Here we search for one setting. What biaxial strain in its plane brings the band gap of Ge2SeS (single layer) to 1.203 eV? We accept any result within 0.030 eV. The runs use FLEUR with PBEsol. The answer must come from the settings we can actually run. Those are -2, -1, 0, +1 and +2 %, and only those.

Our starting point is -2 %. There the value is 0.709 eV. We started at the extreme setting. The value was too low. So we can only move in one direction, and -1 % comes next. It gives 0.881 eV. A linear estimate gives about +0.9 %. We pick +1 %, the closest available setting. The run gives 1.147 eV. Right direction, too small a step. We continue to +2 %. There the value is 1.220 eV. This is within the tolerance, and the search ends. In total we made four runs. Between the runs, interpolation places exactly 1.203 eV near +1.77 %.